Task: find the biaxial strain in the (001) plane at which the band gap of SiO2 (P4_12_12) reaches 5.502 eV, within 0.005 eV. Each run calculates the band gap with PBEsol in VASP 6.6.1. Calculations can be run at -1.5, -0.75, 0, +0.75 and +1.5 % and at no other settings.

Run 1 at 0 %: 5.552 eV.

The value is too high. With only one run the direction is unknown, so the next run probes -1.5 % and gives 5.602 eV.

The linear estimate from the last two runs is about +1.50 %. The next run uses the nearest available setting, +1.5 %, and gives 5.501 eV.

This meets the target 5.502 eV within the tolerance. The search ends here, after three runs.

The complete list of runs, in chronological order, is as follows.

```
strain (%),band gap (eV)
0,5.552
-1.5,5.602
1.5,5.501
```